Screening crystals of space group P3m1 that contain phosphorus for a target minimum direct gap

Goal: find a crystal among 8 crystals of space group P3m1 that contain phosphorus with a minimum direct gap of 1.146 eV ± 0.040 eV. Each candidate gets its own r2SCAN+D4 run in the unnamed code. We already have the volume per atom for all candidates from earlier calculations:

\begin{tabular}{lr}
\hline
candidate & volume per atom (Å³) \\
\hline
AlGa2AsP2 & 20.925 \\
In2AsP & 26.820 \\
AlIn2AsP2 & 24.521 \\
GaIn2P3 & 23.663 \\
Ga2AsP & 21.211 \\
Al2GaAs2P & 21.804 \\
Al2AsP & 21.488 \\
GaAlP2 & 20.214 \\
\hline
\end{tabular}

For crystals of space group P3m1 that contain phosphorus, previous results show the minimum direct gap is mostly smaller where the volume per atom is larger. We use this to pick the next candidate.

Starting with Ga2AsP, the calculated minimum direct gap is 1.224 eV.

Too high. Going to a larger volume per atom, I picked Al2AsP (21.488 Å³), which gives 2.410 eV.

Against the rule of thumb, Al2AsP moved away from the target. Volume per atom is a guide, not the whole story. Since the value is too high, we try In2AsP, whose volume per atom is larger at 26.820 Å³. The result is 0.561 eV.

A linear estimate from the two most recent results suggests a volume per atom of approximately 25.133 Å³. The nearest remaining candidate is AlIn2AsP2, with 24.521 Å³, which yields 1.169 eV.

That matches the target of 1.146 eV, and the search is done after four runs.